# NbNO (I4_1md): adjusting biaxial strain in the (001) plane to reach a set band gap

Task: find the biaxial strain in the (001) plane at which the band gap of NbNO (I4_1md) reaches 0.97 eV, within 0.01 eV. Calculations with PBEsol in VASP 6.6.1 answer this. Runs are possible only at -1.5, 0, +1.5 and +3 %.

Starting at 0 % yields 1.04 eV. That is too high. One run cannot show which way to go, so a second one follows at −1.5 %. It gives 1.13 eV. From the last two runs, a linear estimate gives roughly +1.2 %. +1.5 % is the nearest setting on offer, and it yields 0.97 eV. That is within the tolerance of the target, so the search ends.

For reference, the runs in the order they were carried out:

```json
[
  {"strain (%)": 0, "band gap (eV)": 1.04},
  {"strain (%)": -1.5, "band gap (eV)": 1.13},
  {"strain (%)": 1.5, "band gap (eV)": 0.97}
]
```